Using PET-OMAD-S in UPET, we search for the biaxial strain in the (111) plane that brings the density of ZnTe (zinc blende) to 5.62 g/cm³, accepting any result within 0.01 g/cm³. We can run the calculation at 0, +0.75, +1.5 and +2.25 %, but not at settings between these values.

Our first calculation was done at 0 %. It gives 5.72 g/cm³.

Our current value was too high. Physics helps here: stretching a crystal usually lowers its density. That fixes the side of the next setting, +0.75 %, and the run there gave 5.66 g/cm³.

The last two runs define a straight line that crosses the target at about +1.25 %. At +1.5 %, the closest setting we can use, the result is 5.60 g/cm³.

We stopped here with no setting inside the tolerance. The results for +0.75 % and +1.5 %, two neighbouring settings, lie on either side of 5.62 g/cm³. The closest is +1.5 % with 5.60 g/cm³, and a straight line between the two points reaches the target near +1.25 %.